A crystal with a volume per atom of 12.9 Å³, within 0.2 Å³, was searched for among 9 crystals of space group I4/mcm that contain boron. To this end, the volume per atom was computed with SevenNet, using SevenNet-l3i5, for one candidate at a time. For each candidate, the mean atomic mass is already known and is given in the table below.

| candidate | mean atomic mass (u) |
|---|---|
| Re2B | 128 |
| Mo2B | 68 |
| Mo5SiB2 | 66 |
| Fe2B | 41 |
| W2B | 126 |
| Ta2B | 124 |
| Ni2B | 43 |
| Cr2B | 38 |
| W5SiB2 | 121 |

Earlier results for crystals of space group I4/mcm that contain boron show that those with a higher mean atomic mass mostly have a larger volume per atom. This trend was used to guide the choice of candidates.

The first candidate was Mo2B, for which a volume per atom of 12.3 Å³ was obtained. As the value was too low, W5SiB2 was taken next because of its higher mean atomic mass of 121 u. A value of 12.9 Å³ was obtained. Agreement within the tolerance was thereby obtained, and the search among the crystals was ended after two runs.